### On the strain along [11-20] under uniaxial stress required for a specified volume per atom in SnSe2 (CdI2 type)

At which strain along [11-20] under uniaxial stress does the volume per atom of SnSe2 (CdI2 type) come to 24.565 Å³, within a tolerance of 0.004 Å³? Calculations with LDA, carried out in GPAW, are used to answer this. Runs were possible at 0, +0.5, +1 and +1.5 % only, and the discussion below is confined to these settings.

The search begins at 0 %, where the result is 24.535 Å³. At +1 %, the calculation gives 24.595 Å³. This setting was selected because the preceding value was too low and because stretching a crystal usually gives it more volume.

Drawing a straight line through the two most recent results, the target would be met at approximately +0.50 %. The calculation is therefore made at +0.5 %, the nearest available setting, and gives 24.565 Å³. This is sufficiently close to the target value of 24.565 Å³, and the search ends here.